The task is to find the biaxial strain in the (11-20) plane at which the mean nearest-neighbour distance of VPbS2 (P6_3/mmc) reaches 2.4180 Å, within 0.0030 Å. We answer it with PBEsol calculations in Quantum ESPRESSO. Here the available settings are -3, -2, -1 and 0 %, and results exist for no others.

At -1 %, the first run gives a value of 2.4587 Å.
The result up to now is too high. It is known that stretching a crystal usually moves its atoms apart, so the setting should be changed in that sense, and we therefore try -2 %, obtaining 2.4392 Å.
Taking the last two runs as points on a straight line puts the target at roughly -3.1 %. Running at -3 %, as near to that as the settings allow, gives 2.4200 Å.
That is close enough to the target, and the search is complete after three runs.

The following table gathers the runs from the steps above, kept in the sequence in which they were made.

| strain (%) | mean nearest-neighbour distance (Å) |
|---|---|
| -1 | 2.4587 |
| -2 | 2.4392 |
| -3 | 2.4200 |